The thickness of a film with (001) faces is sought at which MgTe (rock salt) has a minimum direct gap of 1.77 eV, with a tolerance of 0.02 eV. Calculations with r2SCAN in VASP decide the question. The set of permitted settings is restricted to 9, 11.9, 14.9 and 17.9 Å.

Starting at 17.9 Å, the result is 1.30 eV.

With 14.9 Å, the next run gives 1.42 eV. This setting was chosen because the first run, made at the outermost available setting, gave a value below the target, which leaves settings on one side only.

The previous step did not go far enough, so the setting is moved on in the same direction, to 11.9 Å. This gives 1.60 eV.

The last step fell short of the target. A run further along, at 9 Å, yields 1.78 eV.

This meets the target: at 9 Å the value is 1.78 eV.